## Finding the biaxial strain in the (10-10) plane at which GaSe (P6_3/mmc) reaches a set density

Calculations with PET-OMat-S+D3(BJ) in UPET 0.3.1 determine at which biaxial strain in the (10-10) plane the density of GaSe (P6_3/mmc) reaches 5.10 g/cm³, to within 0.01 g/cm³. Calculations are available only at -1, 0, +1 and +2 %.

Run one, at 0 %: 5.03 g/cm³.

The current value is too low, and stretching a crystal usually lowers its density. This points to −1 % as the next setting. It gives 5.10 g/cm³.

That result meets the target of 5.10 g/cm³ within the tolerance. The search stops after two runs.